# Which of the point defects in crystals that contain arsenic has the wanted change in volume per atom

Problem: which of 10 point defects in crystals that contain arsenic has a change in volume per atom of -0.9 %, within 0.1 %? The change in volume per atom is calculated with MACE-MPA-0+D3(BJ) in MACE 0.3.16, one candidate at a time.

From earlier calculations, the candidates have the distances to the site's neighbours shown in the table.

```
candidate	crystal structure	defect	mean distance to neighbours (Å)
AlGa3As3P	Cm	8.33% Ge	2.4531
Ga4In2AsP5	Cm	Sn-doped, cell of 24 atoms	2.5352
Al7Sb3As4	R3m	Ga-doped, cell of 42 atoms	2.5037
Sb2As2Te3Se3	R3m	I-doped, cell of 30 atoms	3.1271
AlGa3As2P2	Cm	Pb-doped, cell of 32 atoms	2.6464
GaAlAs2	P3m1	Be-doped, cell of 36 atoms	2.2999
Ga3InSb2As2	P3m1	Mg-doped, +1.6% biaxial strain in the (0001) plane, cell of 32 atoms	2.6914
VAsO5	Pmn2_1	P-doped, cell of 28 atoms	1.6887
GaInAsP	P3m1	Si-doped, cell of 32 atoms	2.4651
AlIn2SbAs2	Imm2	10% Te	2.8200
```

Since earlier results for point defects in crystals that contain arsenic mostly pair a larger distance to the site's neighbours with a larger change in volume per atom, this trend directs the search.

The search begins with AlIn2SbAs2 with 10% Te, which gives 1.5 %.

To bring the value down, Be-doped GaAlAs2 is taken next, since its distance to the site's neighbours is smaller (2.2999 Å). The result is -0.9 %.

The search therefore ends here, after two runs, with the crystal that reaches -0.9 %.